The task: find the biaxial strain in the (100) plane at which the density of HfTaC2 (P-4m2) comes to 10.590 g/cm³, within 0.020 g/cm³. The runs use vdW-DF in SIESTA 5.4.2. For this search, the available settings are -2, -1, 0, +1 and +2 %. Values in between cannot be calculated.

Run one is at 0 %. It yields 10.382 g/cm³. Our value is too low. Because stretching a crystal usually lowers its density, the search moves toward −1 %. That run gives 10.492 g/cm³. The linear estimate from the last two runs is −1.9 %. Nearest to that is −2 %, which gives 10.594 g/cm³. This is within the tolerance. The search ends.